### Protocol: the biaxial strain in the (0001) plane needed for a target minimum direct gap of GaIn3O6 (R3)

Using FLEUR with PBE, I determine at which biaxial strain in the (0001) plane the minimum direct gap of GaIn3O6 (R3) is 1.65 eV, to within 0.01 eV. I took the crystal structures from a previous relaxation with PBEsol. The protocol allows runs at -2.4, -1.6, -0.8 and 0 % and at no other settings.

Run 1 is at −2.4 %. It gives 1.67 eV. I began at the extreme setting of the range. That result was above the target, which leaves only the settings on one side. With −0.8 % I get 1.62 eV. The linear estimate from the last two runs is about −1.76 %. The closest setting is −1.6 %. It gives 1.65 eV. This is close enough to 1.65 eV, so no further run is needed.

The table below lists all runs described above, in the order in which I made them.

```
strain (%),minimum direct gap (eV)
-2.4,1.67
-0.8,1.62
-1.6,1.65
```